# Pressure required for a given volume per atom of ZrO2 (P4_2/nmc)

This section determines the pressure required for ZrO2 (P4_2/nmc) to reach a volume per atom of 10.73 Å³ within 0.02 Å³. All runs were performed in GPAW at the PBEsol level. Runs can be carried out at 0, 2.5, 5 and 7.5 GPa and at no other settings.

The search was started at 0 GPa, where a value of 11.01 Å³ was obtained. Because pressure lowers the volume per atom, a result that is too high indicates on which side the next setting lies. 2.5 GPa was therefore run, giving 10.87 Å³.

A straight line through the last two runs reaches the target at about 5.0 GPa. The nearest available setting, 5 GPa, gave 10.74 Å³. This is within the tolerance of the target, and the search was ended after three runs.